## Target mean nearest-neighbour distance of Na2FeO3 (Cmc2_1) and the corresponding biaxial strain in the (001) plane

The question is at which biaxial strain in the (001) plane the mean nearest-neighbour distance of Na2FeO3 (Cmc2_1) comes to 1.976 Å, within 0.001 Å. It was answered by calculations with SevenNet-0 using SevenNet. Runs are restricted to the settings -0.5, 0, +0.5 and +1 %.

The first run, at 0 %, gave 1.981 Å.

The result up to this point was too high. This, together with the fact that stretching a crystal usually moves its atoms apart, led to −0.5 % being calculated next, and 1.976 Å was obtained.

With this, the target was reached to within the tolerance after two runs in total.